At what share of Se replaced by S does the lattice parameter a of PdSe2 (Pa-3) reach 5.896 Å, to within 0.010 Å? We answer this with calculations using PET-OMAD-S in UPET 0.3.1. The choice is restricted to 0, 37.5, 50, 87.5 and 100 %, since these are the only settings at which a run can be made.

Our first calculation is made at 37.5 %. It gives 6.046 Å. The value is too high, but from one run we cannot tell the direction. So we try 50 %, which gives 6.006 Å. A linear estimate from the last two runs puts the target near 84 %. The nearest setting we can use is 87.5 %, and it gives 5.900 Å. This meets the tolerance, and no further runs are needed.